The task is to find which of 13 crystals of four elements comes to an effective hole mass of 0.50 mₑ, allowing 0.05 mₑ. The candidates are calculated with LDA in GPAW with local orbitals, one at a time. Before these calculations, the crystal structures were relaxed with PBEsol, which is another method. The following table shows the band gap of the candidates, which is known from earlier calculations.

```
candidate           band gap (eV)
AlGaAsP (P3m1)              1.133
CsRbPb2I6 (P4/mmm)          1.181
Al2In2SeS3 (Pm)             1.340
BeCdSeS (R3m)               1.736
SiGeN2O (Cm)                3.785
MgGaInTe4 (I-4)             1.080
MgCdSeS (R3m)               1.443
CsKPb2I6 (P4/mmm)           1.180
SiGe2SnO8 (P-1)             1.523
CsAgPb2I6 (P4/mmm)          0.513
Al3Ga2InSb6 (Pm)            0.458
Mg2Zn3CdS6 (P31m)           1.984
MgAg2SiTe4 (I-4)            0.692
```

Previous results for crystals of four elements indicate that the effective hole mass is mostly larger where the band gap is larger. This relation guided the search. The search starts with SiGeN2O, which gives 1.68 mₑ. Since the result is above the target, a crystal with a smaller band gap is chosen next. This is BeCdSeS, whose band gap is 1.736 eV, and it gives 0.36 mₑ. A linear estimate points to a band gap of about 1.953 eV. Among the remaining crystals, Mg2Zn3CdS6 is closest (1.984 eV). For it, 0.48 mₑ is found. With this value inside the tolerance, this crystal is the one that was looked for.